Which of 8 crystals that contain palladium has a maximum zone-centre phonon frequency without LO shift of 196 cm⁻¹, within 3 cm⁻¹? Candidates are run in turn with SevenNet-0 in SevenNet. Table of mean nearest-neighbour distances for all candidates, taken from earlier calculations:

```json
[
  {"candidate": "Co3Pd", "structure": "Imm2", "mean nearest-neighbour distance (Å)": 2.512},
  {"candidate": "PdTe", "structure": "NiAs type", "mean nearest-neighbour distance (Å)": 2.822},
  {"candidate": "NiPd3", "structure": "Cu3Au type", "mean nearest-neighbour distance (Å)": 2.730},
  {"candidate": "NiPdSn2", "structure": "P-3m1", "mean nearest-neighbour distance (Å)": 2.653},
  {"candidate": "FePd", "structure": "R-3m", "mean nearest-neighbour distance (Å)": 2.656},
  {"candidate": "Al2NiPd", "structure": "P2_1/m", "mean nearest-neighbour distance (Å)": 2.470},
  {"candidate": "NiPdPb", "structure": "P4/nmm", "mean nearest-neighbour distance (Å)": 2.708},
  {"candidate": "In2Ni3Pd", "structure": "I4mm", "mean nearest-neighbour distance (Å)": 2.577}
]
```

Among crystals that contain palladium, a larger mean nearest-neighbour distance has mostly gone with a lower maximum zone-centre phonon frequency without LO shift in earlier results, and the search uses this to choose the next candidate.

The search begins with FePd, for which the result is 240 cm⁻¹.

Too high. Moving to a larger mean nearest-neighbour distance, NiPd3 (2.730 Å) is calculated and yields 197 cm⁻¹.

The search ends here with this crystal. Total: two runs.